The question is which of 9 crystals with the spinel structure has an electronic permittivity of 3.726, to within 0.100. The electronic permittivity is calculated for one candidate at a time with VASP at the PBEsol level. Previous calculations provide the minimum direct gap for all of the candidates. These values are given below.

| candidate | minimum direct gap (eV) |
|---|---|
| Li2MoO4 | 3.96 |
| ZnAl2Se4 | 1.56 |
| Ge2SiN4 | 1.65 |
| CdAl2O4 | 2.74 |
| MgIn2O4 | 1.90 |
| Ag2WO4 | 1.45 |
| Zn2SiO4 | 2.50 |
| Ga2CdO4 | 1.80 |
| Na2MoO4 | 4.45 |

Which candidate to try is decided with reference to crystals with the spinel structure, for which earlier work shows that a larger minimum direct gap is mostly accompanied by a lower electronic permittivity.

1. Starting with Ge2SiN4, one obtains an electronic permittivity of 6.316.
2. To lower the result, a candidate with a larger minimum direct gap is needed, and Li2MoO4 (3.96 eV) is calculated next, giving 3.538.
3. The next candidate, CdAl2O4, has a smaller minimum direct gap, namely 2.74 eV, since the last result was too low. Its value is 3.750.

This is the crystal that was looked for, and no further candidates need be examined.